## Shear strain between [001] and [100] required for a given mean nearest-neighbour distance in BaPd2AsP (P4mm)

The search determines the shear strain between [001] and [100] at which the mean nearest-neighbour distance of BaPd2AsP (P4mm) reaches 2.6154 Å to within 0.0010 Å, using PBEsol calculations in GPAW. Results are available solely for 0, +1.5, +3 and +4.5 %.

The search starts at +4.5 %, with 2.6125 Å.

The next run uses +3 % and gives 2.6185 Å. It lies on the only remaining side, because the first run, at an extreme setting, was too low. The target of 2.6154 Å falls between the results of the neighbouring settings +3 % and +4.5 %, and the search ends without a setting that meets it. Linear interpolation suggests about +3.8 %. Of the two, +4.5 % is closer, with 2.6125 Å.